Finding the pressure that gives MoN (NiAs type) the wanted minimum optical phonon frequency

We seek the pressure at which MoN (NiAs type) attains a minimum optical phonon frequency of 162.8 cm⁻¹ to within 0.5 cm⁻¹, determining it through PET-OMat-S calculations in UPET 0.3.1. Only the settings 0, 2.5, 5, 7.5 and 10 GPa are accessible to the calculations, which restricts the comparison to these points.

The first run, at 5 GPa, gives 160.3 cm⁻¹.

The first value undershoots, and to learn which way to proceed a run at 7.5 GPa is added, which gives 162.6 cm⁻¹. This value is within the tolerance of the target, so no further runs were needed, and the search was complete after two runs.